# Tuning the elastic constant C12 of InP (zinc blende) by pressure

At which pressure does the elastic constant C12 of InP (zinc blende) come to 63 GPa, within 2 GPa? The question is addressed by calculations with PBEsol, carried out in Quantum ESPRESSO. Calculations are available only at 0, 2, 4 and 8 GPa, so the question can be answered only for these settings.

The search begins at 0 GPa, where the result is 53 GPa. Because the opening run at the extreme end of the range already produced a value below the target, the search could move in one direction only. At 2 GPa the result was 62 GPa. After two runs, the setting 2 GPa yields 62 GPa, which meets the target of 63 GPa.